The question here is which of 11 crystals that contain gallium has a formation energy of −0.55 eV/atom, within 0.02 eV/atom. I calculated the formation energy for one candidate at a time with PET-OMAD-S in UPET.

I list below the mean nearest-neighbour distance of the candidates, as known from earlier calculations.

| candidate | mean nearest-neighbour distance (Å) |
|---|---|
| ScGa3In2N6 (P3m1) | 1.9920 |
| Al3Ga3SbN5 (Cm) | 1.9602 |
| Al5GaAs6 (P31m) | 2.4548 |
| CaZn2Ga2 (P4/nmm) | 2.6229 |
| Y2ScGaN4 (P4mm) | 2.1531 |
| Al2Ga3SbAs4 (Imm2) | 2.4809 |
| Ga6Sb5As (Cm) | 2.5817 |
| Al3GaP2N2 (I4/mmm) | 2.2879 |
| Al2Ga3As3P2 (Cm) | 2.4007 |
| Ga3InBiSb2P (Cm) | 2.5375 |
| AlGa3As2N2 (Cmm2) | 2.1022 |

The choice was guided by earlier results for crystals that contain gallium, in which a larger mean nearest-neighbour distance mostly came with a higher formation energy.

A first calculation for Al5GaAs6 gave −0.41 eV/atom.

As the result was above the target, the next candidate needed a smaller mean nearest-neighbour distance. Al2Ga3As3P2, with 2.4007 Å, gave −0.39 eV/atom.

Contrary to the rule, Al2Ga3As3P2 took the value further from the target, which shows that the mean nearest-neighbour distance alone does not decide. With the result too high, a smaller mean nearest-neighbour distance was called for, and Al3GaP2N2 (2.2879 Å) came next, giving −0.14 eV/atom.

Al3GaP2N2 did not follow the expected trend, and its result lies further from the target. Factors other than the mean nearest-neighbour distance evidently play a part. To bring the value down, I chose ScGa3In2N6, whose mean nearest-neighbour distance is smaller at 1.9920 Å. Its result was −0.54 eV/atom.

With this result inside the tolerance, this crystal is the one sought, found after four runs.